### A crystal of the required electron affinity among single layers

We searched among 9 single layers for one with an electron affinity of 5.4 eV, within 0.1 eV, calculating the electron affinity of one candidate at a time with WC in SIESTA. From earlier calculations, the band gap was available for all candidates, as shown here.

```
candidate  band gap (eV)
PtSnS4             1.200
BAs                0.878
BiSbCl6            2.857
ZrHfSn2S8          1.204
TiSn3S8            0.355
GeBiSbSe4          0.728
GeSe               1.045
AlClO              5.913
ZrHfSe2S2          0.407
```

For single layers, earlier results indicated that a larger band gap mostly went with a smaller electron affinity. We used this to choose among the candidates.

For the first candidate, TiSn3S8, the calculation gave 6.1 eV.

Since the last result was too high, a candidate with a larger band gap was taken. For ZrHfSn2S8 (1.204 eV), 5.4 eV was obtained.

The value was close enough to 5.4 eV, and the search stopped with this crystal.